## A crystal with a set minimum direct gap among crystals of space group Imm2

This search looks for a minimum direct gap of 0.554 eV, within 0.100 eV, among 11 crystals of space group Imm2, calculating one candidate at a time with PBEsol in Quantum ESPRESSO 7.5. The geometries used here were relaxed with PBE in an earlier step. Each candidate's mean atomic mass is known in advance and listed below.

```
candidate,mean atomic mass (u)
SrZrAl2O6,33
Al6GaAs6P,51
BaSrHf2O6,68
Ga2B3PN4,26
AlGa2As3,65
Al3SbAsP,51
CaHfAl2O6,37
Sc2GeTe2Se2,82
Cd3Te2Se,112
Cd5TeSeS3,86
Zn2CdTeS2,72
```

Within crystals of space group Imm2, earlier results indicate that the minimum direct gap is mostly smaller where the mean atomic mass is higher. This guides which candidate comes next. The search starts with SrZrAl2O6, which gives 3.453 eV. Above the target. Next is Sc2GeTe2Se2, whose mean atomic mass is higher at 82 u, giving 0.448 eV. The value falls short of the target, which points to a lower mean atomic mass. Zn2CdTeS2, with 72 u, gives 0.486 eV. The search ends here. This crystal meets the target of 0.554 eV.